The aim was to find the biaxial strain in the (001) plane at which the density of ZrTi7N4 (Cm) came to 5.278 g/cm³, within 0.010 g/cm³. The runs used PET-OMat-S in UPET. Only a fixed set of settings was available for the simulations: -2, -1, 0, +1 and +2 %.

The first run, at 0 %, gave 5.159 g/cm³.

The value so far was too low. Since stretching a crystal usually lowers its density, the next run used −2 %, which gave 5.274 g/cm³.

The value was within the tolerance of the target, which ended the search after two runs.